**A survey of crystals of four elements in pursuit of a target density**

One at a time, 12 crystals of four elements are examined with PBE in VASP to find a crystal whose density comes to 7.69 g/cm³, within 0.20 g/cm³.

Each candidate's mean atomic mass is known from the outset and appears in the table below.

| candidate | structure | mean atomic mass (u) |
|---|---|---|
| Ni2Cu3AgSn2 | Amm2 | 81.7 |
| Al3Ga2InP6 | P31m | 43.4 |
| Ti2NbSnO8 | Imm2 | 36.3 |
| Ga2Fe3Co3Ag2 | P4mm | 70.0 |
| Ba2SrZr3O9 | P4/mmm | 52.0 |
| Sc2AlFeO6 | Fm-3m | 26.9 |
| Sr2PtS2O2 | Imm2 | 66.6 |
| B8Bi3SbAs4 | I-4m2 | 70.9 |
| TiIr2RuO8 | Cmm2 | 55.1 |
| ScRe5Sn2C2 | I4/mmm | 123.7 |
| Li2TiCu2S4 | I-42m | 35.2 |
| BaSc2NbO6 | R32 | 41.6 |

Earlier results for crystals of four elements show that those with a higher mean atomic mass mostly also have a higher density, and this guides the choice among the candidates.

The search starts with Ba2SrZr3O9, which gives 5.76 g/cm³. With the value below the target, B8Bi3SbAs4 is chosen for its higher mean atomic mass of 70.9 u. Its result is 6.96 g/cm³. The target should lie near a mean atomic mass of 82.4 u, by a straight line through the last two results. Ni2Cu3AgSn2 has 81.7 u, the nearest value left. The calculation gives 9.15 g/cm³. No crystal emerged from this search. According to the results and the rule that steered it, the crystal in question ought to have a mean atomic mass of between 70.9 u and 81.7 u, but none of the candidates still untried lies there. The nearest value, 6.96 g/cm³, belonged to B8Bi3SbAs4.